**The biaxial strain in the plane normal to [111] at which AlN (zinc blende) reaches a given minimum direct gap**

At what biaxial strain in the plane normal to [111] does the minimum direct gap of AlN (zinc blende) come to 5.09 eV, within 0.01 eV? This is answered by calculations with r2SCAN, carried out in the unnamed code. The data set contains runs for -2.5, -2.08, -1.67, -1.25, -0.83, -0.42 and 0 %, and for no other settings.

The search starts at -1.67 %, where the result is 5.02 eV. This is too low. With one run it is not yet clear which way to go, so a second run is made at -1.25 %. It gives 4.98 eV. From a straight line through the last two points, the target lies at about -2.41 %. The run at -2.5 %, which is closest to that, gives 5.08 eV. This meets the target of 5.09 eV within the tolerance. The search took three runs in total.